## Selecting a crystal by substitution energy from among point defects in crystals that contain mercury

Target: a substitution energy of -0.30 eV, within 0.07 eV, among 11 point defects in crystals that contain mercury. Candidates are calculated sequentially with MACE-MPA-0 in MACE 0.3.16.

Earlier calculations give the following values of change in volume per atom for the candidates.

| candidate | crystal structure | defect | change in volume (%) |
|---|---|---|---|
| Cd3HgSeS3 | R3m | Al-doped, cell of 32 atoms | -1.4 |
| Zn2Cd2HgS5 | R3m | Ag-doped, cell of 40 atoms | 1.0 |
| Cd3HgS4 | Amm2 | Ag-doped, cell of 32 atoms | -0.4 |
| Ag2HgSiSe2S2 | C2 | As-doped, cell of 32 atoms | -0.3 |
| Cd3Hg3Te4Se2 | Cm | Au-doped, cell of 24 atoms | -1.3 |
| CdHg2Te3 | P3m1 | Br-doped, cell of 24 atoms | 1.8 |
| Hg2SeS | P3m1 | Bi-doped, cell of 32 atoms | 2.3 |
| Ba2CuHgS4 | P4/mmm | Se-doped, cell of 32 atoms | 0.8 |
| Cd3Hg2Se2S3 | R3m | P-doped, cell of 40 atoms | 0.1 |
| Hg2TeSe | P3m1 | Mn-doped, cell of 36 atoms | -0.8 |
| LiHg | CsCl type | Au-doped, cell of 32 atoms | -1.1 |

Among point defects in crystals that contain mercury, a larger change in volume per atom has mostly gone with a higher substitution energy in earlier results. The search uses this to decide which candidate to try.

We begin with Mn-doped Hg2TeSe, which gives -0.20 eV. The result lies above the target. We therefore move to a smaller change in volume per atom and try Au-doped LiHg (-1.1 %), which gives -0.31 eV. The value is close enough to -0.30 eV, so this is the crystal required.